Finding the pressure that gives SrS (rock salt) the wanted mean nearest-neighbour distance

This entry searches for the pressure at which the mean nearest-neighbour distance of SrS (rock salt) is 2.949 Å, allowing 0.007 Å. CHGNet 0.3.0 calculations in the chgnet package supply the values. The calculations can be set up at 0, 2, 4, 6 and 8 GPa, and at no other settings.

The run at 0 GPa comes out at 3.034 Å.

The value so far is too high. Since pressure usually brings the atoms closer together, the next run moves to 4 GPa, which gives 2.954 Å.

That meets the target: at 4 GPa the value is 2.954 Å, close enough to 2.949 Å. The search took two runs.